We ask at which pressure the minimum direct gap of LuYN2 (P-3m1) reaches 1.35 eV, within 0.01 eV, and answer this with HSE06 calculations in VASP 6.6.1. All calculations start from crystal structures that were first relaxed with r2SCAN. Calculations are available only at the following settings: 0, 4, 8, 12 and 16 GPa.

A first calculation at 0 GPa gives a value of 1.59 eV. Starting from an end setting, the search obtained a value above the target, so only settings on the opposite side remain under consideration. Of these, 8 GPa is taken next and gives 1.45 eV. From a linear estimate based on the last two runs, the target should lie near 13.7 GPa. A run at the nearest available setting, 12 GPa, gives 1.38 eV. That moved toward the target without reaching it. Continuing in the same direction to 16 GPa gives 1.31 eV. The search ends without a suitable setting. The target, 1.35 eV, falls between the results for 12 GPa and 16 GPa, two adjacent settings, and neither lies within the tolerance. The nearer result is that of 12 GPa, at 1.38 eV. Interpolating linearly between them suggests the target would be reached near 13.7 GPa.